The task is to find, among 8 films that contain selenium, one with a minimum direct gap of 1.256 eV, give or take 0.080 eV. Candidates are calculated one by one with PBEsol in the unnamed plane-wave code. Here are the candidates alongside their mean nearest-neighbour distance, as found in earlier calculations.

```
candidate	crystal structure	film	mean nearest-neighbour distance (Å)
Zn4BeTe2Se3(100)	Imm2	6.1 Å	2.397
HfTiSe4(010)	Pc	19.4 Å	2.562
GaCuSe2(110)	I-42d	9.8 Å	2.361
Bi2SeO6(110)	Ccce	8.0 Å	1.896
Cd4HgTe4Se(100)	Imm2	9.1 Å	2.702
Hg2SeS(11-20)	P3m1	4.2 Å	2.478
Sn2Pb3Te4Se(100)	I4mm	8.9 Å	2.964
Zn5Se2S3(11-20)	R3m	5.8 Å	2.292
```

Among films that contain selenium, a larger mean nearest-neighbour distance has usually gone together with a smaller minimum direct gap. That pattern steers the search.

The search opens with Sn2Pb3Te4Se(100), and the result is 0.476 eV.

Too low, so we turn to a smaller mean nearest-neighbour distance, choosing Cd4HgTe4Se(100) (2.702 Å), which gives 1.217 eV.

That settles it: this is the crystal that meets the target of 1.256 eV.